Search of crystals of space group P3m1 for a given density

PET-OMat-S calculations in UPET, one candidate at a time, seek a density of 6.39 g/cm³ (within 0.10 g/cm³) among 8 crystals of space group P3m1.

Known mean atomic mass of the candidates:

<table>
<tr><th>candidate</th><th>mean atomic mass (u)</th></tr>
<tr><td>ZnHgPbSe3</td><td>118</td></tr>
<tr><td>GaInBP3</td><td>48</td></tr>
<tr><td>ZrNb4VN6</td><td>50</td></tr>
<tr><td>Cd2SbCl</td><td>96</td></tr>
<tr><td>ScTiN2</td><td>30</td></tr>
<tr><td>GeSnPb2</td><td>151</td></tr>
<tr><td>WSi2GeO8</td><td>37</td></tr>
<tr><td>ZnCd7Se8</td><td>93</td></tr>
</table>

The choice is guided by earlier results for crystals of space group P3m1: where the mean atomic mass is higher, the density is mostly higher as well.

The first candidate is GeSnPb2, with a density of 7.12 g/cm³. The result is too high, so ZnHgPbSe3 follows, with a lower mean atomic mass of 118 u. It yields 6.32 g/cm³. The value falls inside the tolerance, so the search stops with this crystal.